The question addressed is which of 12 crystals of space group P-6 has a maximum zone-centre phonon frequency without LO shift of 1016.6 cm⁻¹, within 30.0 cm⁻¹. The maximum zone-centre phonon frequency without LO shift is calculated one candidate at a time with r2SCAN in the unnamed plane-wave code. Earlier calculations provide the mean nearest-neighbour distance of every candidate, as shown below.

```
candidate,mean nearest-neighbour distance (Å)
Ta2MoN3,2.0646
CaZnGeSe3,2.6560
Hf3Sn3N8,2.0340
Ta2VN3,2.0491
Ge3Sn3N8,1.8940
Hf3Si3N8,1.8246
Ta2NbN3,2.0787
CaHgGeSe3,2.6062
Si3Ge3N8,1.7613
CaCuGeSe3,2.5269
Ta2WN3,2.0690
CaMgGeSe3,2.6759
```

Earlier results for crystals of space group P-6 show that those with a larger mean nearest-neighbour distance mostly have a lower maximum zone-centre phonon frequency without LO shift. This trend is used to guide the choice of candidates. A first calculation was made for CaZnGeSe3, giving 186.2 cm⁻¹. To bring the result up, a candidate with a smaller mean nearest-neighbour distance is needed. The next calculation is for Si3Ge3N8, with a mean nearest-neighbour distance of 1.7613 Å, and gives 1002.7 cm⁻¹. This crystal is therefore taken to be the one sought, and the search is concluded after two runs.